Here, 12 crystals of space group R3m that contain carbon are candidates, and the task is to find one whose density is 4.385 g/cm³, within 0.200 g/cm³. Density is calculated for each in turn with PBE in VASP. Known values of mean atomic mass for all candidates are as follows.

| candidate | mean atomic mass (u) |
|---|---|
| Si6Ge3PbC4 | 45.8 |
| Ti5Nb2C3N4 | 36.9 |
| Si9C | 26.5 |
| ZrAlSiC | 39.6 |
| SiGe5C2 | 51.9 |
| CrMoCN | 43.5 |
| TaSiC2 | 58.3 |
| HfNbCN | 74.4 |
| ZrNbSiC | 56.1 |
| Ti2MoSi2C5 | 30.8 |
| Al4SnC2 | 35.8 |
| Si2GeSn2C3 | 50.3 |

Earlier results for crystals of space group R3m that contain carbon show that those with a higher mean atomic mass mostly have a higher density, and this guides the choice. The search begins with Si6Ge3PbC4, which gives 5.023 g/cm³. Since the result is too high, CrMoCN is chosen for its lower mean atomic mass (43.5 u). It gives 7.463 g/cm³. Against the rule of thumb, CrMoCN lies further from the target, which shows that mean atomic mass alone does not decide. The search continues. Si9C follows, as its mean atomic mass of 26.5 u is lower and the last result was too high. The result is 2.382 g/cm³. Drawing a straight line through the last two results points to a mean atomic mass of about 33.2 u. Ti2MoSi2C5, with 30.8 u, is nearest among those left and gives 4.241 g/cm³. With the target of 4.385 g/cm³ met within the tolerance, this crystal is the one that was looked for.